### Searching bismuth-doped crystals for a target change in volume per atom

Using VASP 6.6.1 with PBEsol, change in volume per atom is calculated candidate by candidate to find which of 10 bismuth-doped crystals reaches 2.925 % within 0.100 %.

As a starting point, the table below gives the distance to the site's neighbours of each candidate from earlier calculations.

| candidate | crystal structure | defect | mean distance to neighbours (Å) |
|---|---|---|---|
| BaSrZrTiO6 | F-43m | Bi-doped, cell of 40 atoms | 2.17 |
| CdPbS2 | R-3m | Bi-doped, cell of 28 atoms | 2.85 |
| SiGeSn | P3m1 | Bi-doped, cell of 24 atoms | 2.70 |
| WMoN2 | Pmm2 | Bi-doped, cell of 32 atoms | 2.41 |
| SiGe4Sn3 | Cm | Bi-doped, cell of 32 atoms | 2.79 |
| V2Pb3O8 | C2 | Bi-doped, cell of 26 atoms | 2.55 |
| La3Si2 | P4/mbm | Bi-doped, cell of 30 atoms | 2.80 |
| Li2NbOsO6 | R-3 | Bi-doped, cell of 40 atoms | 2.23 |
| Zn6Be2TeSeS6 | Pm | Bi-doped, cell of 32 atoms | 2.57 |
| MgZnCd2Se4 | Cm | Bi-doped, cell of 32 atoms | 2.87 |

Guided by earlier results for bismuth-doped crystals, in which a larger distance to the site's neighbours mostly accompanies a smaller change in volume per atom, the search picks candidates accordingly.

1. The first candidate, Bi-doped WMoN2, gives a change in volume per atom of 4.341 %.
2. A larger distance to the site's neighbours is needed, and Bi-doped Zn6Be2TeSeS6 (2.57 Å) is calculated next, returning 2.861 %.

Since this agrees with the target of 2.925 %, the search ends with this crystal.